Target: a work function of 5.030 eV, within 0.060 eV. The candidates are 10 films with (11-20) faces. We run PBE calculations in Quantum ESPRESSO, one crystal after another.

The table below shows the mean nearest-neighbour distance for each candidate. These values come from earlier calculations.

```
candidate        crystal structure    film  mean nearest-neighbour distance (Å)
ZrTiGe2(11-20)                R-3m   5.7 Å                                2.586
VP(11-20)                NiAs type  11.0 Å                                2.344
PtRh(11-20)                   R-3m   8.3 Å                                2.653
MoC(11-20)                 WC type   7.3 Å                                2.115
TiWN2(11-20)                 P-3m1   8.6 Å                                2.074
TiIn(11-20)                WC type   4.6 Å                                2.772
Cd5Se2S3(11-20)               R-3m   5.9 Å                                2.724
AlWN2(11-20)                  P3m1   4.5 Å                                1.877
AgAu(11-20)                WC type   4.4 Å                                2.850
Zr3MoN4(11-20)               P-6m2   6.2 Å                                2.119
```

The choice is guided by earlier results for films with (11-20) faces. They show that a larger mean nearest-neighbour distance mostly comes with a larger work function.

1. Candidate 1 is VP(11-20). It gives 4.489 eV.
2. This is too low. So we pick a crystal with a larger mean nearest-neighbour distance: PtRh(11-20), at 2.653 Å. It gives 5.069 eV.

Result: PtRh(11-20) gives 5.069 eV, which meets the target.